## Crystals that contain barium screened for formation energy

We calculate the formation energy of 15 crystals that contain barium one after the other with r2SCAN in VASP, until a value lies within 0.1000 eV/atom of -1.1060 eV/atom. The table below lists the volume per atom of every candidate, taken from earlier calculations.

\begin{tabular}{lrr}
\hline
candidate & structure & volume per atom (Å³) \\
\hline
BaAl2SnO6 & P4/mmm & 10.663 \\
BaMg2P2 & P-3m1 & 25.211 \\
BaCr3O4 & Cmmm & 15.914 \\
Ba3CaRu2Se9 & P-3m1 & 26.957 \\
Ba2TaInO6 & Fm-3m & 14.367 \\
BaGaGeF & P4/nmm & 22.106 \\
Ba2Li2CS & P-6m2 & 21.935 \\
BaAlSi & P-6m2 & 27.816 \\
Ba2ZrTiO6 & P4mm & 14.064 \\
BaMnSbF & P4/nmm & 24.654 \\
Ba2TiVO6 & P4/mmm & 12.495 \\
BaCaHf2O6 & Pmm2 & 14.051 \\
BaSrTaSnO6 & P4mm & 14.030 \\
Ba2TiSnO6 & Fm-3m & 13.426 \\
Ba3Ti2SnO9 & P4/mmm & 13.241 \\
\hline
\end{tabular}

Within crystals that contain barium, earlier results link a larger volume per atom to a higher formation energy in most cases. Candidates are chosen with this in mind.

Candidate 1, BaCaHf2O6, yields -3.6844 eV/atom. Too low. Next is BaAlSi, whose volume per atom is larger at 27.816 Å³. Result: -0.4699 eV/atom. The last two results, on a straight line, place the target near a volume per atom of 25.092 Å³. We take BaMg2P2, the closest of the rest at 25.211 Å³, and obtain -1.1101 eV/atom. This is the crystal the search was looking for.